Finding the strain along [110] under uniaxial stress that gives LiPt7 (Fm-3m) a chosen density

The question is at which strain along [110] under uniaxial stress the density of LiPt7 (Fm-3m) reaches 19.018 g/cm³, within 0.007 g/cm³. Calculations with r2SCAN in GPAW answer it. Runs are available only at -0.8, 0, +0.8 and +1.6 %.

At 0 %, the first run gives 19.110 g/cm³. The result so far is too high. Since stretching a crystal usually lowers its density, the next setting is +1.6 %. It gives 19.020 g/cm³. With this, the target is reached. Two runs were needed in total.